# The pressure required for a given volume per atom of Ti2Mo2CN (I-4m2)

This entry determines the pressure at which Ti2Mo2CN (I-4m2) attains a volume per atom of 12.784 Å³, within a tolerance of 0.040 Å³. The calculations use PET-OMat-S and were run in UPET. The available settings are restricted to 0, 3, 6 and 12 GPa, and no intermediate values can be computed.

At 3 GPa, the starting point, the result is 12.550 Å³. At this stage the result is too low. It is known that pressure lowers the volume per atom, and the search therefore moves to 0 GPa, where the value is 12.761 Å³. The deviation from the target is within the tolerance, and the search ends here.